At which biaxial strain in the (001) plane does the in-plane stress of Al3SbAs2 (I-4m2) come to -1.01 GPa, within 0.20 GPa? This question is answered here with PBE calculations in the unnamed code. Only the settings -2, -1, +1 and +2 % were available for the runs.

The search begins at -2 %, where the result is -2.03 GPa. It is known that more stretching needs more tensile stress. As the current value was too low, this pointed towards -1 %, and that run returned -0.98 GPa. This value is sufficiently close to the target, and so no further runs were needed.